For GeSe (Pnma), we search for the biaxial strain in the (100) plane that brings the minimum direct gap to 0.838 eV. A result within 0.004 eV counts as a match. The method is rVV10, and the program is VASP. Only the following settings are possible for the runs: -2, -1, 0, +1 and +2 %.

The first run is at +1 %. It gives 0.904 eV.
That is too high. To find out which way to go, we make a second run at +2 %. The result is 0.927 eV.
The last two runs give a linear estimate of about -1.9 %. The nearest available setting is -2 %. It gives 0.839 eV.
This is within the tolerance, and the search is finished.